Task: tune the biaxial strain in the (10-10) plane until CuAuSn2 (P-3m1) has a density of 10.192 g/cm³, within 0.008 g/cm³. All runs are PBEsol in SIESTA 5.4.2. The available settings are limited to -2.4, -1.6, -0.8 and 0 %, and the answer must be sought among these.

We started at -1.6 % and got 10.136 g/cm³. -2.4 % is the next setting to try, since the current value is too low and stretching a crystal usually lowers its density. It comes out at 10.195 g/cm³. Close enough to 10.192 g/cm³, so we're done. If we interpolate between the runs, the exact value of 10.192 g/cm³ falls at about -2.359 %.